I ask at which share of Zn replaced by Cd the lattice parameter c of Mg3Zn5S8 (Pm) reaches 13.0993 Å, within 0.0300 Å, and answer it with PET-OMAD-S+D3(BJ) calculations in UPET. For this question I am restricted to runs at 0, 20, 60, 80 and 100 %.

Beginning with 60 %, I get 12.8698 Å. This lies too low, but from one point I cannot tell which way the setting should move. A second run at 0 % gives 12.5397 Å. I reverse direction and try 80 %, as the last step went the wrong way. It yields 13.0000 Å. From the last two runs, a straight line points to about 97 %. At 100 %, the nearest available setting, the result is 13.1016 Å. This meets the target of 13.0993 Å within the tolerance, so no further run is needed.